Among 11 films that contain cadmium, we searched for one with an ionisation energy of 7.4 eV, within 0.1 eV, calculating one candidate at a time with GPAW at the PBE level. Table entries below give the band gap of each candidate as known from earlier calculations.

```
candidate             crystal structure                     film  band gap (eV)
CdF2(110)                      fluorite                    7.7 Å            2.8
MgCdO2(110)                      P4/mmm                    6.9 Å            0.4
Cd4SeS3(010)                         Cm                    4.2 Å            2.3
ZnCd2S3(11-20)                     P3m1                    6.1 Å            1.9
CdSe2(001)                         Pa-3                   13.5 Å            0.6
Mg3Cd3Te2SeS3(10-10)               P31m                   13.0 Å            1.8
Mg2ZnCdS4(11-20)                   P3m1                    8.1 Å            2.6
CdHgS2(11-20)                       R3m                    6.3 Å            1.3
CdHg2Te2S(11-20)                   P3m1                    4.5 Å            1.6
CdGe2Te3(11-20)                       –  13 Å, Cd at the surface            0.5
ZnCdHg2S4(010)                       Cm                    8.2 Å            1.3
```

The choice among the candidates is guided by earlier results for films that contain cadmium, in which a larger band gap mostly came with a higher ionisation energy.

The first candidate is CdHgS2(11-20), with a calculated ionisation energy of 5.8 eV. The value lies below the target, and the next candidate, CdF2(110), has a larger band gap of 2.8 eV. It yields 7.4 eV. With this result, the search has found the crystal it was looking for, after two runs.